### Adjustment of the strain along [110] under uniaxial stress for a chosen volume per atom of Ge2Sn3C (I-4m2)

I searched for the strain along [110] under uniaxial stress at which the calculated volume per atom of Ge2Sn3C (I-4m2) equals 23.788 Å³ within 0.020 Å³. All runs used PBEsol in GPAW 26.7.0. Only a fixed set of settings could be run, namely 0, +1.5, +3 and +4.5 %.

The first run, at +4.5 %, gave 24.152 Å³. It is known that stretching a crystal usually gives it more volume. Because the current value was too high, this pointed to +3 % as the next setting, and the run there gave 24.022 Å³. A straight line through the last two runs reaches the target at about +0.3 %. The nearest available setting is 0 %, and it gave 23.775 Å³. Since this value lies within the tolerance, no further runs were needed, and the search took three runs in total.